Target band gap of Al8Te2Se3S3 (Cm): search over biaxial strain in the (100) plane

Sought: the biaxial strain in the (100) plane at which Al8Te2Se3S3 (Cm) has a band gap of 1.205 eV, within 0.010 eV. Calculated with r2SCAN in GPAW. The crystal structures had been relaxed with r2SCAN+D3(BJ) before these calculations. The available settings are limited to -2.25, -1.5, -0.75 and 0 %.

At −1.5 % the result is 1.331 eV. The result lies above the target, and a single run gives no direction. The run at −0.75 % gives 1.454 eV. Taking the last two runs as a straight line, the target falls at about −2.27 %. The closest setting available, −2.25 %, yields 1.199 eV. This is within the tolerance. The search is complete after three runs.